The task is to set the biaxial strain in the (110) plane so that the mean nearest-neighbour distance of Mn2ZnTe4 (spinel) is 2.721 Å, give or take 0.001 Å. We use SevenNet-l3i5 calculations in SevenNet. Only the following settings are possible for the runs: -0.8, 0, +0.8 and +1.6 %.

The first result, at +0.8 %, is 2.713 Å. It is known that stretching a crystal usually moves its atoms apart. The current value is too low, so the next setting was +1.6 %. This run gave 2.720 Å. This result is within the tolerance. The search took two runs in total.